Task: find the share of Si replaced by Ge at which the formation energy of SnSiO4 (P2) reaches -1.6562 eV/atom, within 0.0300 eV/atom. Calculations use MACE-MPA-0 in MACE. The search is confined to 0, 33.3, 66.7 and 100 %, since runs are possible at these settings only.

The first run, at 66.7 %, gives -1.8317 eV/atom. This is too low, and the direction is not yet known. A second run at 100 % gives -1.6467 eV/atom. This agrees with the target within tolerance, which ends the search. Interpolation gives approximately 98.3 % for an exact value of -1.6562 eV/atom.